This section looks for the pressure that brings the lattice parameter b of AlGa3O6 (Cm) to 3.025 Å within 0.003 Å. Each run is a GFN1-xTB calculation in tblite 0.8.0. The available settings are 0, 2.5, 5, 7.5 and 10 GPa. Nothing in between can be computed.

At 0 GPa, our first calculation gives 3.046 Å.

We know that pressure usually shortens the lattice parameters. With the current value too high, that points towards 2.5 GPa, and the run there gives 3.026 Å. This is within the tolerance of the target, so the search stops here.